# Matching a target bulk modulus within crystals with the cubic perovskite structure

Among 16 crystals with the cubic perovskite structure, we look for a bulk modulus of 52.8 GPa, within 5.0 GPa, and run SevenNet-0 in SevenNet 0.13.0 on one candidate at a time.

Each candidate already has a calculated mean nearest-neighbour distance, shown in the table.

| candidate | mean nearest-neighbour distance (Å) |
|---|---|
| BaTiO3 | 2.1849 |
| RbZnF3 | 2.2681 |
| AlInO3 | 2.0111 |
| BaSnO3 | 2.2672 |
| BaPbO3 | 2.3599 |
| TaHgO3 | 2.1798 |
| LuCuO3 | 2.0271 |
| TaCdO3 | 2.1758 |
| BaCuF3 | 2.3055 |
| KFeF3 | 2.2607 |
| NaAgF3 | 2.3529 |
| BaGeO3 | 2.1570 |
| SrZrO3 | 2.2727 |
| RuPbO3 | 2.1666 |
| PbTiO3 | 2.1505 |
| CsMnH3 | 2.2117 |

The choice follows a trend in earlier results for crystals with the cubic perovskite structure: a larger mean nearest-neighbour distance usually comes with a lower bulk modulus. The search starts with BaCuF3 and yields 69.1 GPa. Too high. The next candidate, NaAgF3, has a larger mean nearest-neighbour distance (2.3529 Å) and yields 53.8 GPa. The search therefore ends with this crystal after two runs.